Locating the share of Sb replaced by As at which AlGaIn2Sb4 (Cm) reaches a target mean nearest-neighbour distance

The target is a mean nearest-neighbour distance of 2.6084 Å for AlGaIn2Sb4 (Cm), with a tolerance of 0.0100 Å. We vary the share of Sb replaced by As and calculate each setting with PBEsol in VASP 6.6.1. The choice is limited to 0, 25, 50, 75 and 100 %. Runs at other settings are not possible.

The search begins at 50 %, with a result of 2.5692 Å. The value is below the target. With only one point we cannot tell the direction, so we try 75 % next and get 2.5469 Å. A linear estimate from the last two runs puts the target near 6 %. We run at 0 %, the closest setting available, and get 2.6988 Å. The runs at 0 % and 50 % fall on either side of the target. We therefore run at 25 %, between them, and get 2.6072 Å. The result lies within the tolerance, which completes the search after four runs. For reference, interpolating between runs gives about 24.7 % as the setting for exactly 2.6084 Å.